**Searching point defects in crystals that contain arsenic for a chosen change in volume per atom**

The question was which of 12 point defects in crystals that contain arsenic had a change in volume per atom of -2.62 %, within 0.10 %. We calculated the change in volume per atom one candidate at a time, with PBEsol in GPAW 26.7.0. From earlier calculations we already had the distance to the site's neighbours of each candidate, listed below.

| candidate | crystal structure | defect | mean distance to neighbours (Å) |
|---|---|---|---|
| AlB2AsP2 | Imm2 | Sn-doped, cell of 30 atoms | 2.485 |
| Al2InAsP2 | P3m1 | Mg-doped, cell of 24 atoms | 2.491 |
| In3AsP2 | Pmm2 | Sn-doped, cell of 24 atoms | 2.739 |
| Ga6SbAs5 | P3m1 | Si-doped, cell of 36 atoms | 2.432 |
| Ga5InSb4As2 | P3m1 | Se-doped, cell of 36 atoms | 2.652 |
| Al4GaAs5 | Imm2 | S-doped, cell of 30 atoms | 2.458 |
| AlGa4As5 | R3m | Sn-doped, cell of 30 atoms | 2.633 |
| Ru4AsP | P4mm | Sn-doped, cell of 24 atoms | 2.688 |
| Al2In3AsP4 | Cm | Pb-doped, cell of 30 atoms | 2.701 |
| RbSn2AsBr2 | P-6m2 | Se-doped, cell of 24 atoms | 3.209 |
| Ga3As2P | P3m1 | Be-doped, cell of 24 atoms | 2.243 |
| Al5GaAsP5 | Cm | 20% S | 2.401 |

Earlier work on point defects in crystals that contain arsenic had shown that a larger distance to the site's neighbours mostly meant a larger change in volume per atom, so we chose accordingly.

Our first calculation was for Se-doped RbSn2AsBr2 and gave a change in volume per atom of -1.13 %. Since the result was above the target, we moved to a smaller distance to the site's neighbours and took Sn-doped In3AsP2 (2.739 Å), which gave 2.63 %. Against the rule, Sn-doped In3AsP2 ended up further from the target, a reminder that distance to the site's neighbours was not everything. We carried on. With the result above the target, we chose Be-doped Ga3As2P, which had a smaller distance to the site's neighbours at 2.243 Å, and got -2.60 %. That matched the target of -2.62 %, and the search ended after three runs.